Screening of crystals of four elements for a given minimum direct gap

Among 11 crystals of four elements, one with a minimum direct gap of 2.3 eV (tolerance 0.1 eV) is sought. Candidates are calculated one by one using r2SCAN in VASP. The crystal structures were relaxed with PBEsol beforehand.

The known mean atomic mass of each candidate is listed below.

\begin{tabular}{lr}
\hline
candidate & mean atomic mass (u) \\
\hline
Sr2ScNbO6 (P4/mmm) & 40.91 \\
ScGa2InO6 (P-3m1) & 39.52 \\
Ba3NbAlO7 (I4mm) & 53.66 \\
K2BrClO6 (Cm) & 28.95 \\
CaZnC2O6 (R-3) & 22.55 \\
NaLaSn2O6 (P4/mmm) & 49.53 \\
KTlPb2I6 (P4/mmm) & 141.93 \\
Li2YTe2F (Cmmm) & 62.83 \\
Ca2TiSnO6 (Pmm2) & 34.27 \\
LaScAl2O6 (Fm-3m) & 33.38 \\
HfTa2PbSe8 (Cm) & 114.95 \\
\hline
\end{tabular}

The choice of candidates follows a trend seen earlier for crystals of four elements. Where the mean atomic mass is higher, the minimum direct gap is mostly smaller.

First candidate: Ba3NbAlO7. Calculated minimum direct gap: 0.9 eV.

The value falls short of the target. Next is CaZnC2O6, which has a lower mean atomic mass (22.55 u). Result: 5.6 eV.

Fitting a straight line to the last two results gives a mean atomic mass near 44.39 u. Sr2ScNbO6, with 40.91 u, is closest among those left and returns 1.2 eV.

The last two results, joined by a straight line, point to a mean atomic mass of roughly 36.32 u. Next: Ca2TiSnO6 (34.27 u), result 3.7 eV.

Above target. The next candidate, ScGa2InO6, has a higher mean atomic mass of 39.52 u and returns 2.9 eV.

Search closed without a match. From the results so far and the rule guiding the search, the wanted crystal should have a mean atomic mass between 39.52 u and 40.91 u, yet none of the untried candidates falls in that range. The closest result was that of ScGa2InO6, at 2.9 eV.